### Finding a crystal with a chosen minimum direct gap among crystals of space group R-3

Among 13 crystals of space group R-3, we look for a minimum direct gap of 3.1 eV. Anything within 0.1 eV will do. The minimum direct gap comes from LDA calculations in SIESTA 5.4.2, done for one candidate after another. Before these calculations, each structure was relaxed with PBEsol.

Below is the known mean atomic mass of each candidate.

\begin{tabular}{lr}
\hline
candidate & mean atomic mass (u) \\
\hline
SrSnB2O6 & 32.4 \\
LiNbS3 & 39.2 \\
Ba2TaBiO6 & 76.1 \\
ScGaO3 & 32.5 \\
CaSnB2O6 & 27.6 \\
GaInO3 & 46.5 \\
MgGeO3 & 29.0 \\
AlGaO3 & 28.9 \\
Li2TaNbO6 & 38.4 \\
In6WO12 & 56.0 \\
Al2O3 & 20.4 \\
CdWF6 & 51.3 \\
TiZnO3 & 32.2 \\
\hline
\end{tabular}

For crystals of space group R-3, past results show a trend. When the mean atomic mass is higher, the minimum direct gap is mostly smaller. We let this guide the search.

We begin with LiNbS3. Its calculated minimum direct gap is 1.0 eV.

Since the value is too low, a crystal with a lower mean atomic mass is chosen next. This is Al2O3, with 20.4 u, and it gives 5.7 eV.

A linear estimate from the last two results points to a mean atomic mass near 30.8 u. The closest remaining candidate is TiZnO3, with 32.2 u. Its result is 3.1 eV.

That is our crystal. In total we made three runs.